At what biaxial strain in the (001) plane does the strain normal to the plane of SiGeO4 (Cmmm) come to −1.0 %, within 0.1 %? This is settled by calculations with PET-OMat-S in UPET 0.3.1. No settings other than -2, -1, +1 and +2 % were accessible to the calculations.

A first calculation at +1 % gives −0.5 %.

Since a crystal that is stretched in a plane usually gets thinner across it and the present value is too high, +2 % is the natural next setting. It yields −1.0 %.

This falls within the tolerance, which concludes the search.